The question is which of 10 films with (111) faces reaches a net spin moment per atom of 2.308 μB, within 0.090 μB. I compute the candidates one by one with r2SCAN in VASP. The calculations start from structures previously relaxed with PBE.

I list below the density of states near the Fermi level of each candidate, as known from earlier calculations.

| candidate | crystal structure | film | DOS within 0.2 eV of the Fermi level (states/eV per atom) |
|---|---|---|---|
| VPt3(111) | Cu3Au type | 9.0 Å | 1.0 |
| La2CeSn9(111) | – | 8 Å, La at the surface | 0.7 |
| Ni3Pd(111) | – | 8 Å, Ni at the surface | 1.0 |
| Co2Ir4P3(111) | – | 10 Å, Co at the surface | 0.6 |
| Fe3Pd(111) | Cu3Au type | 6.5 Å | 1.1 |
| CeY2Sn9(111) | – | 8 Å, Y at the surface | 0.7 |
| Fe3Pt2Os3(111) | – | 9 Å, Os at the surface | 0.9 |
| Fe3Pt(111) | Cu3Au type | 6.5 Å | 1.1 |
| CeB6(111) | Pm-3m | 9.5 Å | 0.2 |
| FePd3(111) | Cu3Au type | 9.0 Å | 0.6 |

Among films with (111) faces, those with a higher density of states near the Fermi level have mostly shown a larger net spin moment per atom in earlier results. I relied on this when selecting candidates. Starting with Fe3Pt2Os3(111), I obtain a net spin moment per atom of 1.161 μB. Too low, so next comes Fe3Pd(111) with a higher density of states near the Fermi level of 1.1 states/eV per atom, giving 2.325 μB. This crystal meets the target of 2.308 μB, which ends the search.